## How the biaxial strain in the (10-10) plane can bring PtIr (R-3m) to a wanted Fermi velocity

This part of the report searches for the biaxial strain in the (10-10) plane that gives PtIr (R-3m) a Fermi velocity of 4.8 ×10⁵ m/s, within 0.1 ×10⁵ m/s, based on calculations with LDA in GPAW 26.7.0. Only the settings -1.5, 0, +1.5 and +3 % were available for the runs.

Starting at 0 %, the calculation returns 5.0 ×10⁵ m/s.

As the value so far is too high and one run gives no direction, a second calculation at +3 % was carried out, with the result 4.6 ×10⁵ m/s.

According to a straight line through the last two points, the target lies at about +1.5 %. The nearest setting that can be used is +1.5 %, which gives 4.8 ×10⁵ m/s.

That is within the tolerance, so this run concluded the search.